The question in this part is which of 9 crystals of two elements has a density of 10.700 g/cm³, within 0.400 g/cm³, where the density is calculated for one candidate at a time with PBEsol in VASP.

The mean atomic mass of every candidate is already known and is listed in the table below.

```
candidate,structure,mean atomic mass (u)
Si7Sn,Pm,39.41
Fe7Co,Cmmm,56.23
LaZn2,cubic Laves,89.89
Ag3Ir,Cu3Au type,128.96
PtSb,rock salt,158.42
W2N,rutile,127.23
NbAu2,I4/mmm,162.28
PbF3,Fm-3m,66.05
NbRh,Pmma,97.91
```

Previous results for crystals of two elements reveal a tendency for a higher mean atomic mass to accompany a higher density, and the candidates were chosen with this in mind.

1. I started with Si7Sn, and its density comes out as 3.036 g/cm³.
2. The value is below the target, so the search moves to a candidate with a higher mean atomic mass. This is W2N, whose mean atomic mass is 127.23 u, and it gives 17.092 g/cm³.
3. The last two results give a straight line that reaches the target at a mean atomic mass of roughly 87.29 u, and LaZn2, whose mean atomic mass of 89.89 u is nearest among those left, gives 7.416 g/cm³.
4. According to a straight line through the last two results, a mean atomic mass of about 102.56 u should meet the target. The closest of the remaining crystals is NbRh, with 97.91 u, which gives 10.571 g/cm³.

This meets the target of 10.700 g/cm³ within the tolerance, so the search ends with this crystal after four runs.